Among 15 crystals that contain aluminium, a crystal with an effective electron mass of 0.369 mₑ, within 0.010 mₑ, was sought. Candidates were calculated one after another with r2SCAN in VASP. The following table gives the band gap of the candidates, as found in earlier calculations.

| candidate | structure | band gap (eV) |
|---|---|---|
| AlAgTeSe | I2_12_12_1 | 1.595 |
| ScAlGa2O6 | Cm | 3.731 |
| AlGa3SbAsP2 | Pm | 0.630 |
| ScAlBi2O6 | P4/mmm | 1.266 |
| AlGaInSb3 | Cc | 0.754 |
| ZnAlGaS4 | I-4 | 3.521 |
| MgAl2C2 | P-3m1 | 2.122 |
| LaTiAlGeO6 | F-43m | 2.935 |
| LaLu2AlO6 | Pmn2_1 | 4.179 |
| AlGa2N3 | I-4m2 | 2.900 |
| CsAlSiO4 | P6_3 | 5.410 |
| Sc2Al2In3N7 | R3m | 2.154 |
| Al6AsN5 | P31m | 3.483 |
| LaAl2AsO6 | R32 | 1.255 |
| Zn4AlGaAg2Se8 | Amm2 | 1.428 |

Since earlier results for crystals that contain aluminium had mostly paired a larger band gap with a larger effective electron mass, this relation was used to pick the next candidate.

First, AlAgTeSe was calculated, giving 0.162 mₑ. A result that low called for a larger band gap. The next candidate, ZnAlGaS4, with a band gap of 3.521 eV, gave 0.283 mₑ. A linear estimate through the last two results suggested a band gap near 4.890 eV. The nearest remaining candidate, CsAlSiO4 at 5.410 eV, yielded 0.439 mₑ. Following a straight line through the two latest results, the target lay at a band gap of about 4.562 eV. LaLu2AlO6, at 4.179 eV, was the nearest of those left and gave 0.462 mₑ. Contrary to the rule of thumb, LaLu2AlO6 gave a result further from the target. The band gap evidently did not decide everything, and the search continued. Since the value was above the target, the search moved to a smaller band gap with ScAlGa2O6, at 3.731 eV, which gave 0.371 mₑ. This crystal was the one sought, and no further candidates were examined.